### Search over strain along [0001] under uniaxial stress for a target uniaxial stress of GaAlAs2 (R3m)

The aim was to find the strain along [0001] under uniaxial stress at which the uniaxial stress of GaAlAs2 (R3m) reached -1.0 GPa, within 0.2 GPa. This was answered with PET-OMat-S+D3(BJ) calculations in UPET 0.3.1. The set of settings was fixed in advance at -1.5, -0.75, +0.75 and +1.5 %, so runs could be made at these values only.

At +0.75 %, the first run gave 0.9 GPa. The result up to this point was too high, and more stretching needs more tensile stress. The search therefore went on with -1.5 %, which gave -1.9 GPa.

From the last two runs, a linear estimate pointed to about -0.78 %. At -0.75 %, the nearest setting available, the result was -1.0 GPa. The value lay within the tolerance, which ended the search.